The aim is to find the thickness of a film with (110) faces at which AlPt (CsCl type) has a surface energy of 0.836 J/m², within 0.002 J/m². The surface energy is calculated with SevenNet-l3i5 in SevenNet. The available settings are restricted to 4.3, 8.7, 13 and 17.3 Å.

Run 1 is made at 8.7 Å. Result: 0.862 J/m².

This is above the target. One run does not show which direction lowers the value, so a second run is made at 13 Å. It gives 0.839 J/m².

Continuing in the same direction, the next run is at 17.3 Å. It gives 0.835 J/m².

This meets the target of 0.836 J/m² within the tolerance, and the search is complete after three runs.

For reference, the runs described above are listed below in order of execution.

```
thickness (Å)  surface energy (J/m²)
8.7                            0.862
13                             0.839
17.3                           0.835
```